At what biaxial strain in the (100) plane does the volume per atom of Mo4Se7S (Cm) reach 20.64 Å³, to within 0.04 Å³? We answer this with calculations using PET-MAD-S 1.6+D3(BJ) in UPET. In this exercise the calculations can be carried out only at the settings 0, +0.8, +1.6 and +2.4 %, so the answer must be chosen from among these values.

Starting at +1.6 %, we find 20.89 Å³. So far the value is too high. Since stretching a crystal usually gives it more volume, the next setting should lie on the side that corrects this, and we therefore try +0.8 %, which gives 20.63 Å³. Since this is close enough to the target of 20.64 Å³, no further runs are needed.